Out of 9 crystals that contain lanthanum, we want the one with a formation energy of -1.412 eV/atom, within 0.100 eV/atom. Calculations use PBE in the unnamed code and treat one candidate at a time.

From earlier calculations we have the following values of volume per atom for the candidates.

| candidate | volume per atom (Å³) |
|---|---|
| La2YAl3O9 (P-3m1) | 10.8 |
| La2AlBiO6 (P4/mmm) | 14.4 |
| La4Se3N2 (Pnnm) | 26.3 |
| LaPd2Ge2 (I4/mmm) | 19.8 |
| CaLaRu2O6 (Fm-3m) | 12.3 |
| NaLaZr2O6 (P4/mmm) | 14.1 |
| La2AlGa3Ni2 (Cmmm) | 20.1 |
| La2ScTiO6 (I4/m) | 12.9 |
| La3Ga2In3Tl (P-6) | 27.4 |

Previous results for crystals that contain lanthanum indicate that the formation energy is mostly higher when the volume per atom is larger. That helps us choose among the candidates. The first calculation, for NaLaZr2O6, gives -3.135 eV/atom. The result is below target, so La2AlGa3Ni2, with a larger volume per atom of 20.1 Å³, is next. It gives -0.629 eV/atom. A straight line through the last two results puts the target at a volume per atom of about 18.2 Å³. Of the crystals left, LaPd2Ge2 comes nearest (19.8 Å³), and it gives -0.847 eV/atom. The value exceeds the target. Next is La2AlBiO6, with a smaller volume per atom, namely 14.4 Å³. The calculation gives -2.301 eV/atom. At this point the search has to stop. We were aiming for -1.412 eV/atom, and the rule we followed, together with what the calculations gave, narrows the volume per atom to between 14.4 Å³ and 19.8 Å³. No untried candidate sits in that interval. Of all four runs, the one for LaPd2Ge2 came nearest, at -0.847 eV/atom.